Calculations with PET-OMat-S in UPET are used to determine the biaxial strain in the (001) plane at which FeNi (P4/mmm) has a maximum zone-centre phonon frequency without LO shift of 281 cm⁻¹, within 1 cm⁻¹. Because the runs were restricted to -1, 0, +1 and +2 %, intermediate settings are not considered here.

The search begins at 0 %, where the result is 283 cm⁻¹. This is above the target, and a single run does not show in which direction to move, so a second run is made at +1 %. It gives 280 cm⁻¹. The result is close enough to the target value of 281 cm⁻¹, so the search ends after two runs. Between the runs, interpolation gives about +0.67 % as the setting for exactly 281 cm⁻¹.